### A crystal with a target mean nearest-neighbour distance among crystals of four elements

I searched 9 crystals of four elements for a mean nearest-neighbour distance of 2.0179 Å, with a tolerance of 0.0300 Å, calculating one candidate at a time with MACE-MPA-0+D3(BJ) in MACE. I started from the mean atomic mass, which is known for all candidates:

| candidate | structure | mean atomic mass (u) |
|---|---|---|
| Mg2TiSiO6 | Cm | 22 |
| In8Te3Se3S2 | P3m1 | 100 |
| SiGeN2O | Cc | 29 |
| Cd3Hg2SeS4 | R3m | 95 |
| AlInCu2O4 | P-3m1 | 42 |
| Ba3SrNb2O9 | P-3m1 | 55 |
| PtRuSiGe | P2_1 | 99 |
| Sr2HfGeO6 | Fm-3m | 52 |
| Ti2AlCuO6 | R3 | 28 |

In earlier results for crystals of four elements, the ones with a higher mean atomic mass mostly had a larger mean nearest-neighbour distance, which is what I used here.

The first run, on Mg2TiSiO6, gives 1.8380 Å. To bring the value up, AlInCu2O4 is chosen for its higher mean atomic mass (42 u). Result: 1.9051 Å. That is too low. The next candidate has a higher mean atomic mass. It is Sr2HfGeO6, at 52 u, and it gives 2.0984 Å. So the search ends without a result this time. Given what I've computed and the rule I followed, a mean atomic mass between 42 u and 52 u is what I'd need, but there's no untried candidate left in that range. The value that came closest was that of Sr2HfGeO6, 2.0984 Å, and that was after three runs.